Using r2SCAN in the unnamed plane-wave code, I looked for the pressure that brings the lattice parameter a of TiIr3 (Cu3Au type) to 3.8290 Å, to within 0.0020 Å. Keep in mind that we can run it at 0, 2, 4, 6 and 8 GPa, and at no other setting.

The first run, at 4 GPa, gave 3.8352 Å. Up to now the value is too high. It is known that pressure usually shortens the lattice parameters. Following that, the search moves on to 8 GPa, where the result is 3.8205 Å. Going by a straight line through the last two points, the target should be reached near 5.7 GPa. The nearest available setting, 6 GPa, gave 3.8278 Å. That meets the target within the tolerance, so there was no need to go further. In all, the search used three runs.